We are looking for a crystal among 11 crystals that contain copper whose minimum direct gap is 3.0 eV to within 0.1 eV. The minimum direct gap is calculated for one candidate after another, using HSE06 in VASP 6.6.1. Before these calculations, the structures had been relaxed with another method, PBE+D3(BJ).

We do not need to calculate the mean atomic mass, because it is already known for all candidates, and the table lists it.

```
candidate            mean atomic mass (u)
LiHf2CuSe5 (Cmcm)                    91.4
GaCuCl4 (P2/m)                       45.8
CuI (P3m1)                           95.2
Cu2BiSbTe4 (P2_1/m)                 121.0
CuAgCl2 (P-4m2)                      60.6
Cu2BiSbS4 (P2_1/m)                   73.3
CuAuO4F2 (C2)                        45.3
CuHClF (R3m)                         29.8
GaCuBr4 (P2/m)                       75.5
AlCuF4 (Cmmm)                        27.8
Cu2WS4 (P-42m)                       62.7
```

Among crystals that contain copper, earlier results show that the minimum direct gap is mostly smaller when the mean atomic mass is higher. This guided which candidate we tried.

1. The first candidate is CuAuO4F2, and its minimum direct gap comes out as 1.9 eV.
2. We need to bring the value up, so the next crystal should have a lower mean atomic mass. We pick AlCuF4 (27.8 u) and get 3.0 eV.

This crystal fulfils the target of 3.0 eV. It is the one we were looking for, found after two runs.